# A crystal with the wanted band gap among crystals that contain hafnium

The question is which of 13 crystals that contain hafnium has a band gap of 0.31 eV, within 0.04 eV. I calculate the band gap with LDA (VWN) in FLEUR MaX-R8.1, one candidate at a time. For the structures, I rely on relaxations done with r2SCAN+D3(BJ) before the present calculations. The mean atomic mass is known for all candidates, as listed below.

| candidate | mean atomic mass (u) |
|---|---|
| Hf2Se3S (Pm) | 104.33 |
| HfPtTe4 (P2/m) | 147.33 |
| HfTiS4 (P3m1) | 59.10 |
| ZrHf2Se2S4 (C2/m) | 81.60 |
| Zr2HfSe3S3 (P3m1) | 77.11 |
| HfSe2 (CdI2 type) | 112.14 |
| HfSnS4 (P3m1) | 70.91 |
| HfTe2 (CdI2 type) | 144.56 |
| HfSnSeS3 (C2/m) | 78.73 |
| HfSnSe2S2 (P2/m) | 86.54 |
| HfPtSe2S2 (P3m1) | 99.27 |
| ZrHf2S6 (P-3m1) | 71.17 |
| HfS2 (P2_1/m) | 80.87 |

Earlier results for crystals that contain hafnium show that those with a higher mean atomic mass mostly have a smaller band gap, and I use that to guide the choice. I start with Hf2Se3S, which gives 0.36 eV. That is too high, so I take a crystal with a higher mean atomic mass next: HfSe2, whose mean atomic mass is 112.14 u. It gives 0.34 eV. This meets the target 0.31 eV within the tolerance, and the search ends with this crystal.